Finding the share of Cd replaced by Mg that gives ZnCd4Se2S3 (Imm2) the wanted effective electron mass

We want to find the share of Cd replaced by Mg at which ZnCd4Se2S3 (Imm2) has an effective electron mass of 0.209 mₑ, within 0.004 mₑ. The runs are done with PBE in GPAW with local orbitals. Before the calculations, all structures were relaxed with a different method, r2SCAN. Keep in mind that calculations are available only at 0, 37.5, 50, 87.5 and 100 %, so the answer has to be one of these settings.

Starting at 0 %, we find 0.100 mₑ.
A value that is too low at an extreme setting leaves only one direction open. Accordingly, 37.5 % was examined next, and it gave 0.152 mₑ.
Drawing a straight line through the last two results, we expect the target at about 79 %. The nearest setting we can use is 87.5 %, and it gives 0.201 mₑ.
The linear estimate through the last two runs is about 96 %. At 100 %, the nearest setting available, the result is 0.211 mₑ.
The target is met within the tolerance, and the search is complete.